## Finding a crystal with a specified minimum direct gap among crystals of four elements

The search is for a crystal among 13 crystals of four elements whose minimum direct gap is 3.8 eV within 0.1 eV. Calculations with PBEsol in the unnamed code are done for one candidate at a time. For each candidate, mean nearest-neighbour distance is already known from earlier calculations and is listed here:

```json
[
  {"candidate": "RbKAl2Cl8 (Cmmm)", "mean nearest-neighbour distance (Å)": 2.508},
  {"candidate": "La2YAlO6 (P4/mmm)", "mean nearest-neighbour distance (Å)": 2.105},
  {"candidate": "BaMgSO (Cmcm)", "mean nearest-neighbour distance (Å)": 2.305},
  {"candidate": "ZnGa2GeN4 (I-42m)", "mean nearest-neighbour distance (Å)": 1.908},
  {"candidate": "Zn2GaCuTe4 (I-42m)", "mean nearest-neighbour distance (Å)": 2.578},
  {"candidate": "Mg4SiSnO8 (F-43m)", "mean nearest-neighbour distance (Å)": 1.873},
  {"candidate": "ZnCdGe2P4 (I-4)", "mean nearest-neighbour distance (Å)": 2.359},
  {"candidate": "Mg2Cd3Sn3O8 (C2)", "mean nearest-neighbour distance (Å)": 2.065},
  {"candidate": "SiGeN2O (Cc)", "mean nearest-neighbour distance (Å)": 1.698},
  {"candidate": "MgZnHgTe3 (Imm2)", "mean nearest-neighbour distance (Å)": 2.718},
  {"candidate": "ScZnAsSe (R3m)", "mean nearest-neighbour distance (Å)": 2.477},
  {"candidate": "CsCuMoS4 (F-43m)", "mean nearest-neighbour distance (Å)": 2.468},
  {"candidate": "Pb4Te2SeS (P2/m)", "mean nearest-neighbour distance (Å)": 3.055}
]
```

Among crystals of four elements, minimum direct gap mostly falls as mean nearest-neighbour distance rises according to earlier results. This trend was used to pick the next candidate.

1. La2YAlO6 was calculated first and gives 1.7 eV.
2. The value is too low. A candidate with a smaller mean nearest-neighbour distance, SiGeN2O at 1.698 Å, was calculated next and yields 3.8 eV.

This crystal meets the tolerance and is the one that was looked for.